### Matching a target minimum direct gap across crystals of space group Cmmm

We search 10 crystals of space group Cmmm for one with a minimum direct gap of 3.46 eV, within 0.10 eV, and calculate each candidate in turn with PW91 in ABINIT. We relax the crystal structures with PBE before these calculations.

The known mean atomic mass of every candidate appears in the following table.

```
candidate  mean atomic mass (u)
VInO4                      38.3
HfTiO4                     48.4
Sc3AlN4                    27.2
TaInO4                     60.0
HfGeO4                     52.5
NbInO4                     45.3
Ta2O5                      63.1
Cs4HBr2F                   88.9
HfSnO4                     60.2
AlIn3N4                    53.4
```

We choose candidates using a trend from earlier results for crystals of space group Cmmm: where the mean atomic mass is higher, the minimum direct gap is mostly larger. Our first calculation, for TaInO4, yields 2.45 eV. We need a higher result, so we take Cs4HBr2F, with a higher mean atomic mass of 88.9 u. The calculation gives 3.45 eV. The search therefore ends with this crystal as the one we are looking for.